### Finding the pressure that gives LaCl3 (P6_3/m) a target lattice parameter a

Using PBEsol in VASP, I searched for the pressure that gives LaCl3 (P6_3/m) a lattice parameter a of 7.135 Å, within 0.030 Å. My calculations cover 0, 2, 4, 6 and 8 GPa and nothing else.

My first run is at 0 GPa and yields 7.427 Å.

The value so far is too high. Since pressure usually shortens the lattice parameters, I moved to 2 GPa, which gave 7.260 Å.

From a straight line through the last two points, the target should lie at about 3.5 GPa. The closest setting I can use is 4 GPa, and it gives 7.117 Å.

This is within the tolerance, so I stopped after three runs.

All runs mentioned so far are summarized below, in the order they were done.

\begin{tabular}{lr}
\hline
pressure (GPa) & a (Å) \\
\hline
0 & 7.427 \\
2 & 7.260 \\
4 & 7.117 \\
\hline
\end{tabular}